Search for the biaxial strain in the (10-10) plane at which La4Zr3O12 (R-3) reaches a set strain normal to the plane

I want to find the biaxial strain in the (10-10) plane at which La4Zr3O12 (R-3) has a strain normal to the plane of -1.17 %, within 0.10 %. For this, I run PET-MAD-S 1.6 calculations in UPET. I can run the calculations only at the following settings: -1.6, -0.8, +0.8 and +1.6 %.

Run 1 is at -1.6 %. It gives 1.18 %. The result so far is too high. Since a crystal that is stretched in a plane usually gets thinner across it, I move to -0.8 %, which gives 0.58 %. I estimate the target at about +1.53 % with a straight line through the previous two runs. Running at +1.6 %, the nearest setting, I obtain -1.15 %. This is close enough to -1.17 %, so no further run is needed.